Calculations with HISS in the unnamed code were made to find at which biaxial strain in the (010) plane the minimum direct gap of Ga2AsP (Cm) would come to 2.004 eV, with a tolerance of 0.030 eV. The crystal structures had been relaxed beforehand with r2SCAN. Only the settings 0, +1, +2 and +3 % were open to calculation.

Starting at 0 %, the calculation gave 2.401 eV. The first run used the extreme setting at one end of the available range, and its value was already too high. Only settings on one side of it could therefore bring the value down, and the next run used +2 %, which gave 2.001 eV. The result was therefore close enough to the target of 2.004 eV, and no further runs were made.